Value of share of Ag replaced by Pt giving a required formation energy for CaAg5 (P6/mmm)

The formation energy of CaAg5 (P6/mmm) is to reach -0.36 eV/atom, within 0.02 eV/atom, by choice of the share of Ag replaced by Pt. Runs use PBEsol in Quantum ESPRESSO 7.5. The settings open to calculation are 0, 40, 60, 80 and 100 %, and no others.

At 0 % the result is -0.16 eV/atom. Run one, at the limit of the range, gave too high a value, which leaves the settings on one side. Of these, 40 % is next and yields -0.25 eV/atom. A straight line through the last two runs reaches the target at about 89 %. The nearest available setting, 80 %, gives -0.39 eV/atom. The results at 40 % and 80 % bracket the target. At 60 %, between them, the result is -0.31 eV/atom. No setting meets the tolerance. The target of -0.36 eV/atom lies between the results for the neighbouring settings 60 % and 80 %, but neither is close enough. The closer is 80 %, with -0.39 eV/atom. A straight line between the two reaches the target at about 72 %.